At which biaxial strain in the (100) plane does the minimum direct gap of SnSiO4 (Cmmm) come to 4.55 eV, to within 0.04 eV? This is answered here by G0W0@LDA calculations using ABINIT 10.8.3. The crystal structures were relaxed beforehand with PBEsol. Calculations are available only at the settings -4.5, -3, -1.5 and 0 %.

The search is begun at -4.5 %, where 5.16 eV is found.

The first run was made at an extreme of the available settings, and the value obtained was too high. Only the settings on one side therefore remain, and -1.5 % is taken next. It gives 4.58 eV. With this result inside the tolerance, the search is complete after two runs.